Search over pressure for a wanted mean nearest-neighbour distance of CaCuSO (Pmmm)

The question addressed is which pressure gives CaCuSO (Pmmm) a mean nearest-neighbour distance of 2.186 Å to within 0.003 Å. The answer comes from a series of PBEsol calculations in CP2K 2026.2. Runs are possible only at the following settings: 0, 5, 10, 15 and 20 GPa.

The initial run is made at 10 GPa and returns 2.200 Å. The latest result is too high. The next setting is taken from the side indicated by the fact that pressure usually brings the atoms closer together, so the search proceeds to 20 GPa, where the value is 2.175 Å. Following a straight line through the previous two runs, the target should lie near 15.6 GPa. The nearest setting that can be used is 15 GPa, and it yields 2.187 Å. The result is within the tolerance, so the workflow accepts it and stops the search.